Finding the biaxial strain in the (001) plane that gives Ti3SnO8 (C2/m) a target minimum direct gap

We determine the biaxial strain in the (001) plane at which Ti3SnO8 (C2/m) has a minimum direct gap of 2.241 eV. The tolerance is 0.006 eV. Calculations use r2SCAN as implemented in VASP 6.6.1. The crystal structures were relaxed beforehand with LDA. Calculations are available only at -1.2, 0, +1.2 and +2.4 %.

Our first run uses 0 % and returns 2.179 eV. The first value is too low. To learn which way to move, we run at −1.2 %. This gives 2.243 eV. It matches 2.241 eV within the tolerance. The search ends after two runs. The exact value 2.241 eV corresponds to roughly −1.16 %, by interpolation between the runs.